**Strain along [100] under uniaxial stress and the band gap of Nb2O5 (Cmmm): locating a target value**

We want the band gap of Nb2O5 (Cmmm) to be 3.380 eV, within 0.005 eV. The question is which strain along [100] under uniaxial stress gives this. Calculations with HSE06@PBE in GPAW answer it. Structure relaxation was done earlier, with PBEsol. A calculation is possible at -0.8, 0, +0.8 and +1.6 %, but at no other setting.

The first setting is -0.8 %. The value there is 3.445 eV.

Step 2. The value from the first run is too high. That run used an end setting, so all remaining settings lie on one side of it. We take 0 % next. The result is 3.410 eV.

Fit a straight line to the last two points. The target falls at about +0.69 %. So the next run is at +0.8 %. It gives 3.380 eV.

The target of 3.380 eV is reached within the tolerance. The search ends after three runs.